At which strain along [0001] under uniaxial stress does ScNi6AsP3 (P-6m2) attain a density of 6.91 g/cm³ (tolerance 0.01 g/cm³)? This is addressed with WC calculations performed in SIESTA. Calculations are available only at the following settings: -2.4, -1.2, 0, +1.2 and +2.4 %.

An initial run at 0 % gives 6.97 g/cm³.

It is known that stretching a crystal usually lowers its density. As the value so far is too high, the search moves to +2.4 %, which gives 6.91 g/cm³. Result: +2.4 %, giving 6.91 g/cm³ (target 6.91 g/cm³). Total: two runs.